### Finding the shear strain between [1-100] and [11-20] at which GaN (wurtzite) reaches a given band gap

To find the shear strain between [1-100] and [11-20] that gives GaN (wurtzite) a band gap of 3.09 eV within 0.02 eV, I ran GLLB-SC calculations in GPAW 26.7.0. Before these calculations, the structures were relaxed with PBEsol, a different method. Runs are possible only at 0, +2.25, +4.5 and +6.75 %.

Run one, at 0 %: 3.21 eV. With the first run at the limit of the range giving a value that was too high, every remaining setting lies on one side of it. Next in line was +4.5 %, which gave 3.02 eV. From a straight line through the last two points, the target falls at about +2.8 %. At +2.25 %, the nearest setting, the result is 3.13 eV. No setting reaches the target of 3.09 eV within the tolerance. The target lies between the results for +2.25 % and +4.5 %, which are neighbouring settings, but neither result is close enough. The closest is +2.25 %, at 3.13 eV. A straight line between the two results reaches 3.09 eV at about +3.1 %.